## Finding the biaxial strain in the (11-20) plane that gives BaO (NiAs type) a target median optical transition energy

At which biaxial strain in the (11-20) plane does the median optical transition energy of BaO (NiAs type) reach 9.67 eV, within 0.01 eV? You answer this with HSE06 calculations in VASP. For this task, you pick your runs from -2.4, -1.6, -0.8 and 0 % and from nothing else.

A first calculation at 0 % gives 9.54 eV. Since the first run sits at an end of the available range and falls short of the target, the search continues on the one side that is left. The next run uses −0.8 % and gives 9.59 eV.

From a linear estimate, the target lies at about −2.08 %. You run the nearest setting, −2.4 %, which gives 9.67 eV. The value is within the tolerance, and the search ends after three runs.